We ask at which biaxial strain in the (0001) plane the density of states near the Fermi level of NbSbBr (P3m1) reaches 0.560 states/eV per atom, within 0.008 states/eV per atom, and answer with r2SCAN+rVV10 calculations in VASP 6.6.1. We take the crystal structures as relaxed with PBE+D3(BJ) and do not relax them again. Runs are available at -1, -0.5, 0, +0.5 and +1 % and at no other setting.

We start at 0 % and obtain 0.618 states/eV per atom. Since the value exceeds the target and one run gives no direction, we add a run at -0.5 %. It returns 0.583 states/eV per atom. From the last two runs, a linear estimate puts the target at about -0.83 %. The run at -1 %, the nearest available setting, returns 0.556 states/eV per atom. This is within the tolerance, so the search ends.

We collect all runs in the following table, in the order in which they are made.

```
strain (%),DOS within 0.2 eV of the Fermi level (states/eV per atom)
0,0.618
-0.5,0.583
-1,0.556
```